Suppose we need a crystal with a mean nearest-neighbour distance of 2.009 Å, within 0.020 Å, from a set of 13 crystals that contain niobium. Calculations with SevenNet-l3i5 in SevenNet 0.13.0 are done for one candidate after another. The mean atomic mass of each candidate is already known and is listed below.

| candidate | structure | mean atomic mass (u) |
|---|---|---|
| NbN | rock salt | 53 |
| TiNbO4 | P-42_1m | 34 |
| LiNbO3 | R-3 | 30 |
| K4NbVAg2S8 | F222 | 48 |
| Li2NbVO6 | P4/m | 25 |
| TiNbS4 | Cmmm | 45 |
| Ta2Nb2CN3 | P-6m2 | 75 |
| Ti3NbSi4 | Pmmm | 44 |
| KNaNb2O6 | R3m | 34 |
| HfTa2Nb3N6 | Amm2 | 75 |
| NbCo3Ru3Mo | Pm | 84 |
| TaNbC | P3m1 | 95 |
| NbAlCo2 | P4/mmm | 59 |

Earlier results help here. Among crystals that contain niobium, those whose mean atomic mass is higher mostly have a mean nearest-neighbour distance that is larger, and this guides the choice.

We begin with Ti3NbSi4, which gives 2.615 Å. Being above the target, this points to a lower mean atomic mass, so we try Li2NbVO6 at 25 u. It yields 1.999 Å. That settles the search: this crystal is the one that was looked for.